Finding a crystal with a given electron affinity among films that contain gallium

The task is to find, among 12 films that contain gallium, a crystal whose electron affinity is 2.88 eV. A deviation of 0.04 eV is allowed. The calculations use PBE+D3(BJ) in CP2K, one crystal after another. Before these calculations, the structures had been relaxed with PBEsol. Earlier calculations give the band gap of each candidate. They are listed below.

```
candidate           crystal structure    film  band gap (eV)
Ga2InAs2P(11-20)                 P3m1   8.1 Å          1.126
AlGaB2N4(010)                      Cm   5.7 Å          2.543
Ga2InAs3(100)                    Imm2  10.2 Å          0.787
GaInO3(0001)                      R-3   9.4 Å          1.938
AlGa4AsP4(100)                   Imm2   5.8 Å          0.315
Ga3AsP2(010)                       Cm  11.7 Å          1.052
AlGaInP3(010)                    Imm2   7.9 Å          1.240
GaInSbP(11-20)                    R3m   8.4 Å          0.873
Al2Ga2SbAs3(11-20)                R3m  10.2 Å          0.522
GaAlN2(010)                    Pmc2_1  10.9 Å          2.325
Al2GaInO6(10-10)                P-3m1   8.2 Å          1.710
LiGaS2(100)                    Pna2_1   6.5 Å          2.458
```

What do earlier results tell us? For films that contain gallium, the electron affinity is mostly smaller when the band gap is larger. We pick candidates with this in mind.

Start with Al2Ga2SbAs3(11-20). Its electron affinity is 4.37 eV. The value is above the target. The next candidate should have a larger band gap. We take AlGaB2N4(010), whose band gap is 2.543 eV. The result is 2.88 eV. This crystal meets the target of 2.88 eV. We stop after two runs.